Question: which of the 11 crystals of three elements reaches a bulk modulus of 189.24 GPa, within 9.00 GPa? It is answered by calculating one candidate at a time with PET-OMat-S in UPET. From earlier calculations, the candidates have the volumes per atom shown in the table.

| candidate | volume per atom (Å³) |
|---|---|
| NbCo4W (P-6m2) | 12.36 |
| Mn3Fe3Ge2 (Pmmn) | 11.62 |
| Fe3PdIr3 (R3) | 13.62 |
| GaIn2As3 (P3m1) | 27.75 |
| Ag3BrCl2 (Immm) | 22.97 |
| NiIrRu2 (Pmm2) | 13.35 |
| CoNiMo (P3m1) | 12.59 |
| Ti2Nb3N5 (I4/mmm) | 10.53 |
| Co2NiIr (P-6m2) | 12.09 |
| Co2PtO4 (Imma) | 11.49 |
| Co3PdPt3 (R3) | 13.77 |

Guide for the choice: in earlier results for crystals of three elements, the bulk modulus is mostly lower where the volume per atom is larger.

Starting with Co2NiIr, the result is 203.00 GPa.

Since the value is too high, the search moves to a larger volume per atom. The choice is NiIrRu2 (13.35 Å³), which gives 284.74 GPa.

The result for NiIrRu2 moved away from the target, against the rule of thumb, so volume per atom is not all that counts. The search continues. To bring the value down, Ag3BrCl2 is taken next, since its volume per atom is larger (22.97 Å³). The result is 40.35 GPa.

Below the target: a smaller volume per atom is needed, and Fe3PdIr3, at 13.62 Å³, gives 191.20 GPa.

Fe3PdIr3 meets the target with 191.20 GPa, after four runs.